The aim here is to find which of 10 crystals that contain zinc has an effective electron mass of 0.109 mₑ within 0.009 mₑ, calculating the effective electron mass with RPBE in SIESTA for one candidate at a time. The crystal structures used here had been relaxed beforehand with PBE. For each candidate, the minimum direct gap is already known from previous calculations and is shown below.

| candidate | structure | minimum direct gap (eV) |
|---|---|---|
| ZnBe5O6 | Cm | 4.21 |
| ZnSiN2 | P3m1 | 0.70 |
| MgZn6O7 | Cm | 1.25 |
| Mg2ZnHgTe4 | R3m | 0.90 |
| MgZnSiGeO6 | R3 | 3.60 |
| MgZn4Te5 | R3m | 1.50 |
| Zn2GeSnO6 | R3 | 1.90 |
| ZnCdPb6Se8 | P2/m | 0.65 |
| K2Zn3P2Br2 | Ima2 | 2.55 |
| Mg5ZnO6 | P2/m | 3.75 |

Earlier results for crystals that contain zinc show that those with a larger minimum direct gap mostly have a larger effective electron mass, and this guided the choice of candidates. The search begins with MgZnSiGeO6, which gives an effective electron mass of 0.325 mₑ. Being too high, the result leads to MgZn4Te5, a candidate with a smaller minimum direct gap of 1.50 eV. Its calculation gives 0.106 mₑ. That matches 0.109 mₑ within the tolerance, so this crystal is the one being looked for.